The task is to identify, among 15 crystals of two elements, a crystal whose band gap equals 5.2 eV within 0.2 eV. Calculations are performed with HSE06@PBE in GPAW 26.7.0 for one candidate at a time. As a preliminary step, the crystal structures had been relaxed with rev-vdW-DF2, and these structures were then used unchanged. The table below gives the known mean atomic mass of all candidates.

```
candidate    structure  mean atomic mass (u)
SiC                R3m                    20
Sb2O3             Cmcm                    58
GeI2         CdI2 type                   109
GeF2          fluorite                    37
Ge2O3             Cmcm                    39
PbS             P6_3mc                   120
BN            wurtzite                    12
HCl             Cmc2_1                    18
PbBr2             Pnma                   122
ZnS             P6_222                    49
HfCl4             P2/c                    64
SeBr              Aea2                    79
AsF5              I4/m                    28
PbSe       zinc blende                   143
IF3             Cmc2_1                    46
```

Earlier results for crystals of two elements show that those with a higher mean atomic mass mostly have a smaller band gap, and this guides the choice of the next candidate. The first candidate is BN, for which the band gap comes out as 6.6 eV. To bring the value down toward the target, a crystal with a higher mean atomic mass is chosen next: GeF2, at 37 u, which gives 5.2 eV. With this value inside the tolerance, the crystal sought has been found, and the search ends after two runs.